## Screening films with (11-20) faces for a target surface energy

The question is which of 9 films with (11-20) faces has a surface energy of 1.12 J/m², within 0.05 J/m². The surface energy is calculated for one candidate at a time with PET-OMat-S in UPET 0.3.1.

From earlier calculations, mean nearest-neighbour distance is available for every candidate and is given in the table below.

| candidate | crystal structure | film | mean nearest-neighbour distance (Å) |
|---|---|---|---|
| Al2CoCu3(11-20) | R-3m | 5.8 Å | 2.3533 |
| Ba3NaN(11-20) | P6_3/mmc | 8.3 Å | 3.0068 |
| YInP2(11-20) | R-3m | 4.0 Å | 2.5817 |
| Al2GaP3(11-20) | P3m1 | 9.7 Å | 2.3568 |
| GaAlN2(11-20) | R3m | 9.5 Å | 1.8765 |
| ZnBe6Ni(11-20) | R-3m | 9.2 Å | 2.2049 |
| GaCuS2(11-20) | P3m1 | 7.5 Å | 2.2515 |
| Si2Ge5C3(11-20) | R3m | 5.2 Å | 1.9930 |
| Al6NiRu(11-20) | P-6m2 | 8.4 Å | 2.4697 |

Earlier results for films with (11-20) faces indicate that those with a larger mean nearest-neighbour distance mostly have a lower surface energy, and the choice was guided by this.

GaAlN2(11-20) was calculated first and gives 1.99 J/m².

The value is too high. A candidate with a larger mean nearest-neighbour distance, Al2CoCu3(11-20) at 2.3533 Å, was calculated next and yields 1.13 J/m².

The search therefore stops here, since this is the crystal that was sought.